## Tuning the mean nearest-neighbour distance of Bi (Pm-3m) by pressure

The aim is to find the pressure at which Bi (Pm-3m) has a mean nearest-neighbour distance of 3.244 Å, to within 0.004 Å. Calculations were carried out with PBE in VASP 6.6.1. Results can be obtained at 0, 1, 2 and 3 GPa, but not at intermediate or further settings.

A first calculation at 1 GPa gives a value of 3.255 Å.

The result up to this point is too high. Given that pressure usually brings the atoms closer together, the setting 2 GPa is taken next, and it gives 3.235 Å. The results for 1 GPa and 2 GPa, which are neighbours among the available settings, lie on opposite sides of 3.244 Å, and neither is within the tolerance. The closest result is that of 2 GPa, namely 3.235 Å. Drawing a straight line between the two results, the target is met at about 1.5 GPa.